Adjusting the strain along a shortest lattice vector under uniaxial stress to reach a set ionisation energy in Sc2Te3 (single layer)

At which strain along a shortest lattice vector under uniaxial stress does the ionisation energy of Sc2Te3 (single layer) come to 5.693 eV, within 0.009 eV? This was determined from HSE06 calculations performed in VASP. Prior to these calculations, all structures were relaxed with PBE. Runs are available at -2, -1, 0, +1 and +2 % and at no other settings.

We began at +2 %, which yielded 5.773 eV. An extreme setting was used for the first run, and its value exceeded the target. The remaining candidates therefore all lay to one side of it. Moving to +1 % gave 5.771 eV. The change was in the correct direction but insufficient, and we therefore proceeded to −1 %, which yielded 5.688 eV. With this value inside the tolerance, the search was concluded.